# BaSnO3 (cubic perovskite): finding the shear strain between [001] and [110] that gives the wanted maximum zone-centre phonon frequency without LO shift

Goal: a maximum zone-centre phonon frequency without LO shift of 568.05 cm⁻¹ for BaSnO3 (cubic perovskite), within 0.40 cm⁻¹, by adjusting the shear strain between [001] and [110]. Calculations: PBE, the unnamed code. I have 0, +1.2, +2.4 and +3.6 % to choose from when setting up runs, and nothing in between.

The first run, at +1.2 %, gives 570.88 cm⁻¹. Since the result is too high and I could not yet tell which way to move, I tried +2.4 %: 573.75 cm⁻¹. Drawing a straight line through the last two results puts the target near 0.0 %. So next is 0 %, giving 567.96 cm⁻¹. The target of 568.05 cm⁻¹ is met within the tolerance, and the search stops.